At which thickness of a film with (110) faces does the mean nearest-neighbour distance of SrTe (rock salt) come to 3.176 Å, within 0.006 Å? Calculations with PET-OMat-S, run in UPET 0.3.1, are used to find out. Results can only be obtained for 4.7, 9.4, 14 and 18.7 Å.

The initial calculation, at 9.4 Å, returns 3.244 Å.

This lies above the target. To establish the direction, a second run is carried out at 4.7 Å, which gives 3.174 Å. As this is within the tolerance around the target, the search ends.